To find the biaxial strain in the (001) plane that brings the volume per atom of CdMoTeO6 (P-42_1m) to 14.05 Å³ within 0.03 Å³, a series of PBE+D3(BJ) calculations was run in GPAW. Calculations are, however, available only at -1.2, 0, +1.2 and +2.4 %, so the answer must be drawn from these settings alone.

We begin at +2.4 %, which gives 14.49 Å³.
It is known that stretching a crystal usually gives it more volume. As the result obtained so far is too high, the search moves accordingly to +1.2 %, where the value is 14.27 Å³.
Drawing a straight line through the two most recent results, one expects the target at roughly 0.0 %. At 0 %, the nearest available setting, the value is 14.06 Å³.
As this is within the tolerance of the target, the search is complete, having required three runs in all.